Finding the strain along [100] under uniaxial stress at which LaYAl2O6 (I-42m) has the band gap we want

Which strain along [100] under uniaxial stress brings the band gap of LaYAl2O6 (I-42m) to 3.37 eV? We accept anything within 0.02 eV. To find out, we run PBEsol in VASP 6.6.1. There are runs at -3.6, -2.4, -1.2 and 0 %. Those are the only settings we can use.

First try: −1.2 %. That gives 3.52 eV. We are above the target. To learn which way to move, we run at 0 %. The result is 3.61 eV. Draw a straight line through the last two runs. It hits the target at about −3.2 %. The nearest setting we can use is −3.6 %, and it gives 3.30 eV. A linear estimate from the last two points puts the target near −2.8 %. We run at −2.4 %, the closest available setting. That gives 3.42 eV. We have bracketed 3.37 eV between −3.6 % and −2.4 %. There is no setting between these two. Neither result is close enough. The best we have is −2.4 %, at 3.42 eV. Interpolating linearly, the target would sit at about −2.9 %.

Below is the full list of runs. Each row is one run, in the order it was made.

| strain (%) | band gap (eV) |
|---|---|
| −1.2 | 3.52 |
| 0 | 3.61 |
| −3.6 | 3.30 |
| −2.4 | 3.42 |